**Selecting among films with (010) faces that contain selenium by electron affinity**

Goal: an electron affinity of 4.213 eV, within 0.040 eV, among 10 films with (010) faces that contain selenium. Candidates are run singly with PBEsol in VASP 6.6.1. The band gap of each candidate is known from earlier calculations and is listed below.

| candidate | crystal structure | film | band gap (eV) |
|---|---|---|---|
| SnPb4Se5(010) | R-3m | 8.6 Å | 0.8 |
| Sc2Ge2Te3Se2(010) | Cm | 5.7 Å | 1.1 |
| Tl2BiSbSe4(010) | C2/m | 8.4 Å | 1.0 |
| BaAg2SnSe4(010) | I222 | 11.1 Å | 0.9 |
| Mg3Se2S(010) | Cmc2_1 | 7.2 Å | 2.9 |
| Ge3Sn2Te3Se2(010) | Cm | 6.3 Å | 0.2 |
| Ga10Hg5Te4Se6(010) | – | 9 Å, Te at the surface | 0.5 |
| CsGaSe3(010) | P2_1/c | 19.2 Å | 1.8 |
| Zn5TeSeS3(010) | Imm2 | 3.9 Å | 1.8 |
| ZnCdSeS(010) | Pmc2_1 | 21.1 Å | 1.2 |

Among films with (010) faces that contain selenium, a larger band gap has mostly gone with a smaller electron affinity in earlier results. The search uses this to choose candidates. The first candidate is Mg3Se2S(010), with an electron affinity of 3.489 eV. The result is below target. Next is CsGaSe3(010), with a smaller band gap of 1.8 eV, giving 2.549 eV. CsGaSe3(010) does not follow the rule of thumb. Its result moved away from the target, so band gap alone does not decide. Ge3Sn2Te3Se2(010) follows, chosen for its smaller band gap of 0.2 eV. Result: 4.291 eV. From a straight line through the last two points, the target lies at a band gap of roughly 0.3 eV. Ga10Hg5Te4Se6(010), with 0.5 eV, comes closest and gives 4.218 eV. This is close enough to 4.213 eV. The crystal sought has been found after four runs.